The question is which of 12 crystals that contain phosphorus reaches a volume per atom of 20.0 Å³, with a tolerance of 0.5 Å³. PBE calculations in VASP test one candidate at a time.

Known for all candidates is the mean atomic mass, listed here:

```
candidate  structure  mean atomic mass (u)
Si2P        I4_1/amd                 29.05
In3PN2          C2/m                 67.24
BaIn3P3        Pm-3m                 82.10
B2P3            R-3m                 22.91
LaPSe4        P4/mmm                 80.96
NbP           I4_1md                 61.94
MoP3           Fm-3m                 47.22
Ga5As2P3          Cm                 59.14
Lu2Si3P       P6/mmm                 77.53
PTe             Pmma                 79.29
ZrNbP2        P6/mmm                 61.52
Ga4SbP3        P-4m2                 61.70
```

Among crystals that contain phosphorus, a higher mean atomic mass mostly goes with a larger volume per atom, according to earlier results. The choice of candidate follows this.

The search starts with PTe, which gives 23.4 Å³. The result is too high. Next is NbP, whose mean atomic mass is lower at 61.94 u, and it gives 16.0 Å³. A straight line through the last two results puts the target at a mean atomic mass of about 71.32 u. Of those left, In3PN2 comes nearest (67.24 u), and it gives 16.8 Å³. The value falls short, so the next candidate has a higher mean atomic mass: Lu2Si3P (77.53 u), giving 19.7 Å³. It is therefore the crystal that was sought, and no further candidates need checking.